The task is to find the biaxial strain in the (0001) plane at which LaAlO3 (R-3c) has a volume per atom of 10.875 Å³. A deviation of 0.010 Å³ is allowed. Each run is a calculation with PBE+D3(BJ), done in CP2K 2026.2. Calculations are available only at -0.5, 0, +0.5 and +1 %.

The first run is at 0 %. It gives 10.961 Å³.

We have a value that is too high. It is known that stretching a crystal usually gives it more volume. This points to -0.5 % as the next setting. That run gives 10.875 Å³.

This value is close enough to the target of 10.875 Å³. The search stops here.